To find a crystal among 12 crystals that contain platinum whose Fermi velocity equals 2.717 ×10⁵ m/s within 0.200 ×10⁵ m/s, we calculated the Fermi velocity candidate by candidate using PBEsol in Quantum ESPRESSO. The crystal structures used in these calculations had been relaxed beforehand with PBE. The table below gives the known mean atomic mass for every candidate.

| candidate | structure | mean atomic mass (u) |
|---|---|---|
| Ni2Pt | I4/mmm | 104 |
| CuPt | Cmmm | 129 |
| PtW | P4/mmm | 189 |
| CoNiPt | I4mm | 104 |
| InAuPdPt | Pmm2 | 153 |
| TaAl2Pt | I4/mmm | 107 |
| CuPt | P4/mmm | 129 |
| FePt | P4/mmm | 125 |
| Co2PtRh | Cmmm | 104 |
| PtRu2 | Immm | 132 |
| Ni3Pt | P-6m2 | 93 |
| FeNiPt2 | P4/mmm | 126 |

Earlier results for crystals that contain platinum show that those with a higher mean atomic mass mostly also have a higher Fermi velocity, and this trend guided the choice among the candidates. The initial calculation, for FePt, gives 5.008 ×10⁵ m/s. As the value lies above the target, the search continued with Ni2Pt, which has a lower mean atomic mass of 104 u and gives 2.811 ×10⁵ m/s. The crystal thus meets the target of 2.717 ×10⁵ m/s within the tolerance and is the one the search was aimed at.